Calculations with PET-MAD-S 1.6+D3(BJ) in UPET were used to find at which biaxial strain in the (0001) plane the density of ZnTe (P6_3mc) came to 5.728 g/cm³, within 0.020 g/cm³. Runs were possible only at -2, -1, 0, +1 and +2 %.

A first run was made at -2 %, giving 5.895 g/cm³.

The last value was too high. The next setting, 0 %, was taken from the side indicated by the fact that stretching a crystal usually lowers its density, and the run gave 5.728 g/cm³.

This met the target within the tolerance. In all, two runs were made.